The aim is to find, among 12 crystals of two elements, one with a maximum zone-centre phonon frequency without LO shift of 1121.8 cm⁻¹ within 40.0 cm⁻¹. Candidates are calculated one by one using LAK in VASP.

The mean atomic mass of each candidate is already known and is listed below.

```
candidate     structure  mean atomic mass (u)
CoSi2          fluorite                    38
InSb        zinc blende                   118
LaB6              Pm-3m                    29
TiN           rock salt                    31
BaB6              Pm-3m                    29
Rb2Te      antifluorite                   100
Mg3Pd        Cu3Au type                    45
CsCl          rock salt                    84
BAs         zinc blende                    43
AlP            wurtzite                    29
NbP              I4_1md                    62
SnO2             rutile                    50
```

Among crystals of two elements, a higher mean atomic mass has mostly gone with a lower maximum zone-centre phonon frequency without LO shift in earlier results. The search uses this to decide which candidate to try.

The search starts with SnO2. Its maximum zone-centre phonon frequency without LO shift comes out at 761.6 cm⁻¹. Since the value is too low, BaB6 is tried next because of its lower mean atomic mass of 29 u. Its result is 1117.2 cm⁻¹. The value is close enough to 1121.8 cm⁻¹, so this is the crystal required.